Finding the strain along [0001] under uniaxial stress at which Al3SbAs2 (P3m1) reaches a target minimum direct gap

The question: at which strain along [0001] under uniaxial stress does the minimum direct gap of Al3SbAs2 (P3m1) reach 0.682 eV, within 0.008 eV? We answer it with PBEsol calculations in VASP. The setting is limited to a fixed set. It can take -1.5, -0.75, 0, +0.75 and +1.5 %, and nothing in between.

The first run is at +1.5 %. It gives 0.556 eV. As the first run was made at an end of the range and fell short, there is just one direction left to explore. Trying +0.75 % gives 0.605 eV. From the last two runs, a linear estimate gives about -0.43 %. The closest setting we can use is -0.75 %. This gives 0.684 eV. This is within the tolerance. The search ends after three runs.